We want the biaxial strain in the (100) plane at which HfTiPb2O6 (P4mm) has a maximum zone-centre phonon frequency without LO shift of 733.7 cm⁻¹, give or take 1.0 cm⁻¹. I used PBE in VASP 6.6.1 to find it. I can only run it at -1.5, -0.75, 0, +0.75 and +1.5 %.

I started at 0 %. That gives 747.0 cm⁻¹. That is too high. One run doesn't show which way to go, so I made a second one at -1.5 %. It gives 762.3 cm⁻¹. A straight line through the last two runs reaches the target at about +1.30 %. The nearest available setting is +1.5 %, which gives 733.9 cm⁻¹. That result meets the target within the tolerance. No further runs are needed.